Finding the pressure that gives Os (hcp) its desired shortest interatomic distance

Calculations with PBEsol, performed in the unnamed code, are used to locate the pressure at which Os (hcp) has a shortest interatomic distance of 2.619 Å, within 0.007 Å. Within this study, a crystal can be computed at -2, -1, 0, 3, 7, 15, 30, 50, 75 and 100 GPa only.

At -2 GPa, the starting point, the calculation returns 2.672 Å. It is well established that pressure usually brings the atoms closer together. As the current result was too high, the setting 7 GPa was the sensible next choice, and it returned 2.655 Å. Drawing a straight line through the last two points places the target near 26.1 GPa. The run is made at 30 GPa, the nearest possible setting, and returns 2.617 Å. With this result inside the tolerance, the search is complete after three runs.

All runs mentioned in the preceding account appear in the table below, listed in the order in which they were performed.

| pressure (GPa) | shortest distance (Å) |
|---|---|
| -2 | 2.672 |
| 7 | 2.655 |
| 30 | 2.617 |